Among 10 crystals of three elements, we look for a band gap of 1.3 eV. A deviation of up to 0.1 eV is accepted. Candidates are calculated one by one with GLLB-SC, using GPAW 26.7.0. Geometry: relaxed with LDA before the calculations shown here. We already have the mean atomic mass for all candidates. They are listed here.

```
candidate	structure	mean atomic mass (u)
MgHgSe2	R3m	95.7
Si2GeN4	R3m	26.4
K4CdP2	R-3m	47.2
GaAlAs2	Pmc2_1	61.6
CaZrO3	Pnma	35.9
Zn2TeSe	P3m1	84.3
Cs2TeCl6	Fm-3m	67.3
ZnGeAs2	I-42d	72.0
Ta3VO10	Pm	53.8
ScAlN2	P-6m2	25.0
```

In crystals of three elements, mean atomic mass and band gap mostly move in opposite directions: a higher mean atomic mass goes with a smaller band gap. Earlier results show this, and we use it here. We calculate MgHgSe2 first. It gives 1.1 eV. The result is below the target. Next: a crystal with a lower mean atomic mass, namely Zn2TeSe (84.3 u). Result: 1.2 eV. So the search ends with this crystal, close enough to 1.3 eV.